## A wanted volume per atom for Sr2IBrCl2 (R3m), reached by changing the biaxial strain in the (0001) plane

The volume per atom of Sr2IBrCl2 (R3m) should reach 35.713 Å³ within 0.020 Å³. The biaxial strain in the (0001) plane is varied to find the point. Method: PBE, program: GPAW. Calculations can be done for 0, +1.2, +2.4 and +3.6 % and for no other settings.

The first run is at +3.6 %. It gives 35.854 Å³. The result is too high. From physics, stretching a crystal usually gives it more volume. That points to +1.2 % as the next setting. +1.2 % gives 35.556 Å³. Drawing a straight line through the two latest runs points to about +2.5 %. So the next run is at +2.4 %, which gives 35.709 Å³. The target was 35.713 Å³. This result is within the tolerance. No further runs are needed.